Determination of the biaxial strain in the (111) plane that gives ZnS (zinc blende) the required strain normal to the plane

The question addressed here is which biaxial strain in the (111) plane gives ZnS (zinc blende) a strain normal to the plane of 0.70 %, with a tolerance of 0.10 %. The answer is obtained from WC calculations in SIESTA. Calculations are available only at the following settings: -2, -1, +1 and +2 %.

The first run, at +1 %, gives -0.63 %. With the value too low, the relation that a crystal that is stretched in a plane usually gets thinner across it determines the side on which to continue. The run at -2 % returns 1.35 %.

Fitting a straight line to the two most recent runs gives an estimate of about -1.0 %. The nearest setting that can be used is -1 %, where the result is 0.68 %. This result is within the tolerance, and the search ends after three runs.